We look for the pressure at which the lattice parameter a of BaAl2PbO6 (R32) reaches 5.3707 Å within 0.0060 Å, and answer this with PET-OMAD-S calculations in UPET 0.3.1. The available settings are 0, 3, 6 and 12 GPa, and no others.

Our first run uses 0 GPa and returns 5.3875 Å.
The value so far is too high. Since pressure usually shortens the lattice parameters, the next run moves to 3 GPa, which gives 5.3580 Å.
Neither 0 GPa nor 3 GPa gives a result within the tolerance, although the target of 5.3707 Å lies between them and no setting exists in between. The nearest result belongs to 3 GPa, with 5.3580 Å, and a straight line through both results meets the target at approximately 1.7 GPa.